Goal: which of 16 crystals that contain hafnium has a band gap of 3.77 eV, within 0.20 eV? Band gap calculated one candidate at a time, with r2SCAN+rVV10 in the unnamed code.

Earlier calculations give the formation energy of each candidate. They are listed below.

```
candidate          structure  formation energy (eV/atom)
Li4HfCO6                  C2                      -2.378
ZrHf2Pb3O9              Pmm2                      -2.788
HfNb2GeO8               Pmm2                      -2.645
ZrHf3Se12                 Cm                      -1.191
HfTi2GeS8               Pmm2                      -1.225
HfTa6C7                 Immm                      -0.821
SrHfAl2O6             P4/mmm                      -3.277
HfWTe2Se2               P3m1                      -0.606
Hf3N2O3                 Cmcm                      -3.002
Hf3Ni2Si3               Cmcm                      -0.923
HfNi5                  F-43m                      -0.307
HfPbO3      cubic perovskite                      -2.778
HfSiGe                  F222                      -0.476
HfSe2              CdI2 type                      -1.545
HfSiO4                I4_1md                      -3.205
HfAl2SnO6             P4/mmm                      -2.734
```

We pick using a trend seen before in crystals that contain hafnium. Those with a higher formation energy mostly have a smaller band gap. The trend is not assumed beyond crystals that contain hafnium.

Run 1 is HfTa6C7. Its band gap comes out at 0.00 eV.

This is below the target, so a crystal with a lower formation energy is next: HfSiO4, with -3.205 eV/atom. It gives 3.94 eV.

This is the crystal we were looking for. The search ends.